Which of 13 nitrogen-doped crystals that contain carbon has a substitution energy of 1.697 eV, within 0.070 eV? The substitution energy is calculated for one candidate at a time with SevenNet-0 in SevenNet.

The following table gives the change in volume per atom of the candidates, taken from earlier calculations.

| candidate | crystal structure | defect | change in volume (%) |
|---|---|---|---|
| B13C2 | R-3m | N-doped, cell of 60 atoms | -0.06 |
| TiSi4C5 | R3m | N-doped, cell of 40 atoms | -0.50 |
| Ta6AlSiC4 | P-6m2 | N-doped, cell of 48 atoms | -0.23 |
| Si5SnC6 | P3m1 | N-doped, cell of 48 atoms | -0.68 |
| YC2 | I4/mmm | N-doped, cell of 24 atoms | -1.19 |
| Si3C2 | R-3m | N-doped, cell of 40 atoms | -0.70 |
| Cr23C6 | Fm-3m | N-doped, cell of 29 atoms | -0.28 |
| LaC2 | I4/mmm | N-doped, cell of 24 atoms | -0.72 |
| Hf3TiC4 | R-3m | N-doped, cell of 32 atoms | -0.37 |
| SiC | P3m1 | N-doped, cell of 40 atoms | -0.45 |
| VSi3C4 | P3m1 | N-doped, cell of 32 atoms | -0.55 |
| Zr2CS | P6_3/mmc | N-doped, cell of 32 atoms | -0.26 |
| HfTa2Nb2C5 | R3m | N-doped, cell of 30 atoms | -0.16 |

Earlier results for nitrogen-doped crystals that contain carbon show that those with a larger change in volume per atom mostly have a higher substitution energy. This rule guides the choice of the next candidate. The first calculation is for N-doped YC2 and gives -1.168 eV. The result is below the target. The next choice is a crystal with a larger change in volume per atom: N-doped Hf3TiC4, at -0.37 %. It gives -2.094 eV. The result for N-doped Hf3TiC4 moved away from the target, against the rule of thumb. So the change in volume per atom does not decide everything. The search continues. To raise the result, we choose a larger change in volume per atom. The candidate N-doped B13C2 (-0.06 %) gives 1.665 eV. This matches the target of 1.697 eV within the tolerance, so this crystal is the one we are looking for.